This part of the data set records a search for the biaxial strain in the (100) plane that brings the density of GaInAsN (Pmm2) to 6.151 g/cm³, to within 0.007 g/cm³, using calculations with PBEsol in VASP. Runs can be carried out at -3, -2, -1 and 0 % and at no other settings.

The first run, at 0 %, gives 6.106 g/cm³. The result up to here was too low. Given that stretching a crystal usually lowers its density, the appropriate next setting was -2 %, and it gave 6.203 g/cm³. A straight line through the last two runs reaches the target at about -0.9 %. The nearest available setting is -1 %, and the run there gives 6.151 g/cm³. This meets the target of 6.151 g/cm³ within the tolerance, and the search stopped after three runs in total.